## Finding the strain along [100] under uniaxial stress that gives CdGe2SnO7 (C2) the wanted effective hole mass

At which strain along [100] under uniaxial stress does the effective hole mass of CdGe2SnO7 (C2) reach 2.30 mₑ, within 0.01 mₑ? We answer this with calculations using PBEsol in GPAW 26.7.0. The available settings are -2, -1, 0, +1 and +2 %, and runs can only be done at these values.

We start at 0 % and get 2.38 mₑ.

Since the value is too high and we do not yet know which way to go, we add a run at +2 %, which gives 2.52 mₑ.

Following a straight line through the last two runs, the target should be at about −1.1 %. So we try −1 %, the nearest available setting, and get 2.32 mₑ.

The value moved towards the target but did not reach it, so we continue to −2 % and get 2.30 mₑ.

This falls within the tolerance, so the search is finished.